# Search among crystals of space group P3m1 that contain platinum for a crystal with a given degree of spin polarisation near the Fermi level

The aim is to find, among 10 crystals of space group P3m1 that contain platinum, a crystal whose degree of spin polarisation near the Fermi level is within 2.0 % of 72.3 %. Each candidate is calculated in turn with PBE in FLEUR MaX-R8.1. Prior to these calculations, the structures were relaxed with PBEsol.

The mean atomic mass of each candidate is already known:

```
candidate    mean atomic mass (u)
FeNi4Pt                      80.9
Cu2PtRh                     106.3
MnNiPt                      102.9
Co5Ni4Pt                     72.5
CoCuPt                      105.9
FeNiPt                      103.2
Mn3Ni2PtSb3                  93.6
Co2NiPt                      92.9
Co2PtRh                     104.0
NiCuPt                      105.8
```

Since earlier results for crystals of space group P3m1 that contain platinum show that a higher mean atomic mass mostly goes with a lower degree of spin polarisation near the Fermi level, the choice follows this trend. The search begins with Co2NiPt, with a degree of spin polarisation near the Fermi level of 59.8 %. This is too low, so a crystal with a lower mean atomic mass follows: FeNi4Pt (80.9 u), which gives 73.3 %. It is thus the crystal sought, identified after two runs.